**Which of the crystals with the rock-salt structure has the wanted bulk modulus?**

Here the question is which of 9 crystals with the rock-salt structure reaches a bulk modulus of 75.6 GPa, give or take 7.0 GPa. The bulk modulus is computed for one candidate at a time, with WC in SIESTA 5.4.2. From earlier calculations we already know the volume per atom of every candidate, as the following table shows.

| candidate | volume per atom (Å³) |
|---|---|
| InN | 12.800 |
| AlN | 8.366 |
| BN | 5.358 |
| HgTe | 26.412 |
| NaH | 13.920 |
| ZnO | 9.678 |
| NiO | 8.873 |
| ZrC | 12.821 |
| GaN | 9.630 |

Earlier results for crystals with the rock-salt structure show that those with a larger volume per atom mostly have a lower bulk modulus, and we use this to guide the choice.

The first candidate is BN, and its bulk modulus comes out as 384.1 GPa. Because the last result is too high, the next choice is HgTe, a crystal with a larger volume per atom (26.412 Å³). It gives 76.1 GPa. This matches the target of 75.6 GPa within the tolerance, so this crystal is the one we were looking for, found after two runs.